Finding the right strain along [110] under uniaxial stress for a target density in GaP (zinc blende)

At which strain along [110] under uniaxial stress does the density of GaP (zinc blende) come to 4.134 g/cm³, within 0.005 g/cm³? I tried to answer this with PBE+D3 calculations in VASP 6.6.1. Only the following settings could be computed: -2, -1, 0, +1 and +2 %.

My first run, at 0 %, gives 4.087 g/cm³. So far the value was too low. It is well established that stretching a crystal usually lowers its density, so the next setting to try was -1 %, and it gave 4.110 g/cm³. The linear estimate from the last two runs is about -2.0 %. The nearest setting I can use is -2 %, which gives 4.134 g/cm³. That is close enough to the target of 4.134 g/cm³, so the search ends after three runs.

For completeness, here are all the runs described above, in the order I made them.

```
strain (%)	density (g/cm³)
0	4.087
-1	4.110
-2	4.134
```